Runs with PBE in VASP 6.6.1 are used to find the biaxial strain in the (001) plane at which the volume per atom of ZrTiSi2 (Pmn2_1) equals 16.465 Å³ within 0.020 Å³. Calculations are available only at the following settings: -1, -0.5, 0, +0.5 and +1 %.

The search begins at 0 %, with a result of 16.353 Å³. So far the result is too low. It is known that stretching a crystal usually gives it more volume. The search therefore continues with +0.5 % and obtains 16.476 Å³. This meets the target: at +0.5 % the value is 16.476 Å³, after two runs.